The question is at which strain along [110] under uniaxial stress the reflectance at 589 nm of InTe (rock salt) reaches 54.96 %, within 0.07 %. I answered it with PBEsol calculations in VASP. I can only run it at -2, -1, 0, +1 and +2 %.

I started at 0 %. That gives 54.47 %. The value is below the target. With a single run the direction is unclear, so I tried -2 %. That gives 54.08 %. The linear estimate from the last two runs is about +2.5 %. I used +2 %, the closest setting, and got 55.51 %. Since the target falls between 0 % and +2 %, I tried +1 %. That gives 54.91 %. That is close enough to the target of 54.96 %, and I stopped there. For exactly 54.96 %, interpolation between the runs gives about +1.08 %.

The table below lists every run in the order it was done.

| strain (%) | reflectance at 589 nm (%) |
|---|---|
| 0 | 54.47 |
| -2 | 54.08 |
| 2 | 55.51 |
| 1 | 54.91 |